**Finding the pressure that gives Rh (fcc) its desired longitudinal speed of sound**

Calculations with PBEsol, performed in Quantum ESPRESSO 7.5, are used to locate the pressure at which Rh (fcc) has a longitudinal speed of sound of 6.99 km/s, within 0.03 km/s. Within this study, a crystal can be computed at 0, 5, 10, 15 and 20 GPa only.

The search begins at 0 GPa, where the result is 6.48 km/s. Since the first run already used an extreme setting and its result came out too low, there was no choice about the direction of the next step. That step was 10 GPa, with a result of 6.83 km/s. On a linear estimate from the last two runs, the target lies near 14.6 GPa. The nearest setting on offer is 15 GPa, with a result of 6.99 km/s. With this result inside the tolerance, the search is complete after three runs.